Calculations with PBE+D3(BJ) in SIESTA 5.4.2 serve to determine the biaxial strain in the (001) plane at which Se2S (C2) reaches a volume per atom of 23.34 Å³, within 0.05 Å³. The accessible settings are limited to -3, -2, -1 and 0 %, and no intermediate values can be run.

The search starts at 0 %, which gives 24.40 Å³. Physically, stretching a crystal usually gives it more volume. The value so far being too high, the next run uses -2 % and produces 23.68 Å³. A straight line through the last two runs reaches the target at about -2.9 %. The nearest available setting is -3 %, which gives 23.33 Å³. This is within the tolerance of the target, and the search ends.